Search over share of Se replaced by S for the target longitudinal speed of sound of MgSe (zinc blende)

Runs with HSE06 in VASP 6.6.1 determine at which share of Se replaced by S the longitudinal speed of sound of MgSe (zinc blende) equals 6.60 km/s, within 0.10 km/s. For this question, the workflow performs runs at 0, 25, 50 and 100 % and at no intermediate setting.

The first run, at 0 %, gives 4.73 km/s. The first run uses a setting at the end of the available range and gives a value that is too low. Only settings on one side remain, so the next run uses 25 %, which gives 4.92 km/s. Since the last step did not go far enough, the next run lies beyond it, at 50 %, and gives 5.34 km/s. Continuing in the same direction, we run at 100 %, which returns 6.67 km/s. The target of 6.60 km/s is met within the tolerance, so no further run is needed.